**Determination of the pressure that sets the lattice parameter b of In2Si2O7 (C2/m)**

This search looks for the pressure that gives In2Si2O7 (C2/m) a lattice parameter b of 8.4718 Å, allowing 0.0100 Å. All runs are done in UPET 0.3.1 with PET-OMat-S. The settings at which a run can be performed are 0, 3, 6 and 12 GPa, and no intermediate values are available.

At 3 GPa, the first calculation yields 8.6922 Å. With the result too high, the search turns to the side indicated by physics: pressure usually shortens the lattice parameters. Accordingly, 6 GPa is run next and returns 8.6202 Å. A straight line through the two latest results gives about 12.2 GPa. The nearest setting that can be used is 12 GPa. It gives 8.4691 Å. The value is within the tolerance. The search ends.